The question is which pressure gives Nb2MoO8 (Cmm2) a lattice parameter a of 3.745 Å, within 0.002 Å. It was answered by calculations with PBEsol in VASP. Bear in mind that we can only look at 0, 2.5, 5 and 7.5 GPa, since those are the settings for which runs can be done here.

The search begins at 0 GPa, which gives 3.774 Å. The value so far is too high. Since pressure usually shortens the lattice parameters, the next setting to try is 2.5 GPa, which gives 3.759 Å.

A straight line through the last two runs reaches the target at about 4.8 GPa. The nearest available setting is 5 GPa, which gives 3.744 Å. The search is finished: the result lies within the tolerance, reached in three runs.